We seek the biaxial strain in the (11-20) plane at which GaN (wurtzite) has a band gap of 3.406 eV, to within 0.010 eV, and determine it with HSE06@PBE calculations in GPAW 26.7.0. A word on the structures: they were relaxed with PBEsol before the calculations reported here. For this question the available settings are -3.6, -2.4, -1.2 and 0 %, and the answer must be drawn from among them.

A first calculation at 0 % yields 3.208 eV.

A value that is too low at the very edge of the range leaves only one side to search. Of the settings on that side, -2.4 % comes next. It gives 3.407 eV. The target of 3.406 eV is thus met within the tolerance, and the search ends.